We seek the strain along [110] under uniaxial stress at which BP (zinc blende) has a volume per atom of 11.49 Å³, to within 0.01 Å³, and determine it with PBE calculations in GPAW. Calculations are available only at the following settings: -3, -2, -1 and 0 %.

Starting at 0 %, we find 11.77 Å³. The value so far is too high. Since stretching a crystal usually gives it more volume, the next setting lies on the side that corrects this, and it is -2 %. It gives 11.59 Å³. A linear estimate from the last two runs places the target near -3.1 %. We take the nearest available setting, -3 %, and obtain 11.50 Å³. With 11.50 Å³ at -3 % the target is met, and the search ends after three runs.